This section describes a search for the share of Te replaced by Se that brings the density of Bi2Te3 (R3m) to 7.424 g/cm³, within a tolerance of 0.002 g/cm³. All runs used r2SCAN+D3(BJ) in the unnamed plane-wave code. The setting can take only the values 0, 33.3, 66.7, 83.3 and 100 %, and no other values were available for the calculations.

The search begins at 0 %, with a result of 7.516 g/cm³. Because the first run was made at an extreme setting and its value came out too high, the search can move in one direction only. With 66.7 %, the result is 7.447 g/cm³. A straight line through the last two runs reaches the target at about 89 %. The nearest available setting is 83.3 %, which gives 7.428 g/cm³. The last step went in the right direction but not far enough, so the next run goes further, to 100 %. It gives 7.423 g/cm³. This is within the tolerance, so the search is complete. Between the runs, an interpolated estimate for exactly 7.424 g/cm³ is about 96.7 %.